This search uses PBEsol in the unnamed plane-wave code to find the biaxial strain in the (001) plane at which ScAl2 (cubic Laves) reaches a volume per atom of 18.378 Å³ within 0.090 Å³. The available settings are 0, +1.5, +3 and +4.5 %. Any answer therefore has to be one of these values.

We begin at +1.5 % and obtain 18.203 Å³.

The result so far is too low. Since stretching a crystal usually gives it more volume, the next setting should lie on the side that corrects this, so we ran +3 %, which gave 18.640 Å³.

Neither +1.5 % nor +3 % gives a result within the tolerance, although the target of 18.378 Å³ lies between them and they are neighbours among the available settings. We therefore take +1.5 % as the closest, with 18.203 Å³. If the result changed linearly between the two, the target would be reached at about +2.1 %.